**Finding the pressure that sets the lattice parameter b of Si3GeO8 (Pmmm)**

Which pressure brings the lattice parameter b of Si3GeO8 (Pmmm) to 5.9452 Å? We accept results within 0.0080 Å. Each run is done with UPET 0.3.1 at the PET-OMAD-S level. Runs are only possible at 0, 5, 10 and 15 GPa.

At 0 GPa, the first calculation gives 6.0057 Å.

So far the result is too high. From physics, pressure usually shortens the lattice parameters. The next setting is chosen on the side this points to. 10 GPa gives 5.9238 Å.

The results at 0 GPa and 10 GPa bracket the target. We try 5 GPa, which lies in between. The result is 5.9624 Å.

No setting reaches the target of 5.9452 Å. The results for 5 GPa and 10 GPa lie on either side of it. Neither is within the tolerance. The closest is 5 GPa, with 5.9624 Å. A straight line between the two results reaches the target at about 7.2 GPa.